We want the biaxial strain in the (001) plane at which Si2GeN4 (P2_1/m) has a density of 3.77 g/cm³, give or take 0.01 g/cm³, and find it with PBE in GPAW. The set of possible runs is fixed: -0.8, 0, +0.8 and +1.6 %.

A first calculation at 0 % yields 3.85 g/cm³. The current value is too high. It is known that stretching a crystal usually lowers its density, so +1.6 % is the sensible next step. The run at +1.6 % gives 3.77 g/cm³. That is within the tolerance, and the search is complete.